**The pressure at which CuO (rock salt) reaches a target maximum zone-centre phonon frequency without LO shift**

The aim is to find the pressure at which the maximum zone-centre phonon frequency without LO shift of CuO (rock salt) reaches 391.9 cm⁻¹, to within 3.0 cm⁻¹. The maximum zone-centre phonon frequency without LO shift is calculated with PET-MAD-S 1.6 in UPET. Calculations are available only at the following settings: 0, 4, 8, 12 and 16 GPa.

The search begins at 0 GPa, which gives 375.4 cm⁻¹. The search proceeds to 8 GPa and obtains 408.6 cm⁻¹. This follows from the first run, made at the edge of the range, having returned too low a value, which left only one side to explore. Drawing a straight line through the last two results gives about 4.0 GPa for the target. The run is made at 4 GPa, the nearest available setting, and yields 392.5 cm⁻¹. That is close enough to 391.9 cm⁻¹, and no further runs are made. In total three runs were needed.